Sought: the biaxial strain in the (010) plane at which the volume per atom of AlIn2AsN2 (Pm) reaches 17.349 Å³, within 0.030 Å³. This is answered by calculations with MACE-MPA-0 in MACE. Runs are restricted to the settings -1.6, -0.8, 0, +0.8 and +1.6 %.

The first run is made at +1.6 %. Result: 17.606 Å³.

The value so far is too high. Since stretching a crystal usually gives it more volume, 0 % was run next. It gave 17.349 Å³. This is close enough to the target. The search was completed in two runs.